The formation energy of crystals of space group Amm2: a search for a target value

We have 11 crystals of space group Amm2. We want one with a formation energy of -0.35 eV/atom, give or take 0.06 eV/atom. Each candidate is calculated in turn, using PBE in VASP.

We already know the mean nearest-neighbour distance of every candidate from earlier calculations. Here they are.

```
candidate	mean nearest-neighbour distance (Å)
IrMoO5	1.90
SrTi2SnO6	1.98
Ca2Zr2Se5S	2.68
Ca8Bi3SbO2	2.73
Mg14ZrSn	3.10
CaZrGa2Pb2	2.94
Mg14ZnIn	3.10
Al2In6Te7S	2.86
Ga4Sb3P	2.55
Na2CuAgO4	2.01
CdHg3SeS3	2.60
```

For crystals of space group Amm2, past results show a trend. When the mean nearest-neighbour distance is larger, the formation energy is mostly higher as well. We let this guide the search.

We start with SrTi2SnO6. The result is -2.75 eV/atom.

Since the value is too low, a crystal with a larger mean nearest-neighbour distance is chosen next. This is Mg14ZrSn, with 3.10 Å, and it gives -0.03 eV/atom.

From a straight line through the last two results, we expect the target near a mean nearest-neighbour distance of 2.97 Å. Among those left, CaZrGa2Pb2 is nearest, with 2.94 Å. There we get -0.24 eV/atom.

Draw a straight line through the last two results. It puts the target at a mean nearest-neighbour distance of about 2.86 Å. Of the candidates left, Al2In6Te7S comes nearest, at 2.86 Å. It gives -0.35 eV/atom.

So this is the crystal that matches the target of -0.35 eV/atom. The search ends.